# Among crystals of space group P1, one crystal with the wanted band gap

Here, 9 crystals of space group P1 are candidates for a band gap of 3.928 eV, with a tolerance of 0.100 eV. Their band gaps are calculated singly with PBE, run in VASP, until one fits. For each candidate, the formation energy is already known from previous calculations:

```
candidate	formation energy (eV/atom)
AlGaIn3Sb5	-0.131
CoCuAs2P2	-0.123
AlInAg2O4	-1.472
LuYAl6O12	-3.079
Mg2Zn2Si4P5N3	-0.495
Ba4SnPb3S8	-1.332
Zn4SiGe2SnN8	-0.266
Li3NbTe4O12	-1.578
MgSi2Ge2Sn3N8	-0.253
```

Earlier results for crystals of space group P1 show that those with a higher formation energy mostly have a smaller band gap, and this guides the choice among the candidates.

1. The search starts with Ba4SnPb3S8, which gives 1.253 eV.
2. Since the value is too low, the next candidate should have a lower formation energy. LuYAl6O12, with -3.079 eV/atom, gives 3.908 eV.

The result identifies this crystal as the one sought, which concludes the search.